The aim was to find the strain along [0001] under uniaxial stress at which CdTe (wurtzite) attained a volume per atom of 36.568 Å³ within 0.004 Å³. Calculations were performed with CHGNet 0.3.0 in the chgnet package. Only the settings -1, -0.5, 0, +0.5 and +1 % were available for the calculations.

The search began at 0 %, which gave 36.556 Å³.

Because stretching a crystal usually gives it more volume and the last result was too low, the search proceeded to +0.5 %. This run gave 36.578 Å³. No available setting met the target. The target of 36.568 Å³ lay between the results for 0 % and +0.5 %, which are neighbouring settings, but neither result fell within the tolerance. The closest was +0.5 %, with 36.578 Å³. Linear interpolation between the two results placed the target at about +0.27 %.